# Which of the films that contain selenium reaches a target ionisation energy

We search 10 films that contain selenium for one with an ionisation energy of 6.32 eV within 0.05 eV, calculating the ionisation energy with LDA in GPAW 26.7.0 for one candidate at a time. Before these calculations, the crystal structures are relaxed with r2SCAN. For each candidate, the band gap is known from earlier calculations and appears in the table below.

```
candidate          crystal structure    film  band gap (eV)
Cs2SeBr6(111)                  Fm-3m  18.5 Å            1.8
Ag4TeSe(010)                      Pc   8.7 Å            0.5
CdSeO4(100)                   Pmn2_1  13.1 Å            2.0
Cd2HgTe2Se(11-20)               P3m1   4.5 Å            1.7
Pb2TeSe(110)                    P4mm   9.5 Å            0.6
Zn2TeSe(11-20)                  P3m1   6.3 Å            2.0
MgCd2Te2Se(11-20)               P3m1   4.5 Å            2.2
HfTiSe4(010)                  P2_1/m   7.7 Å            0.8
MgPbTeSe(11-20)                  R3m   8.5 Å            1.5
ZnSe(10-10)                 wurtzite  10.5 Å            1.6
```

For films that contain selenium, earlier results link a larger band gap to a higher ionisation energy in most cases, which directs the search. We start with Pb2TeSe(110), whose ionisation energy comes out at 4.89 eV. The value falls short of the target, and we choose ZnSe(10-10), whose band gap is larger at 1.6 eV. It gives 5.88 eV. Since the result is too low, the next candidate has a larger band gap. For Cs2SeBr6(111) (1.8 eV), we obtain 6.32 eV. With this result, the search finds the crystal that matches the target of 6.32 eV.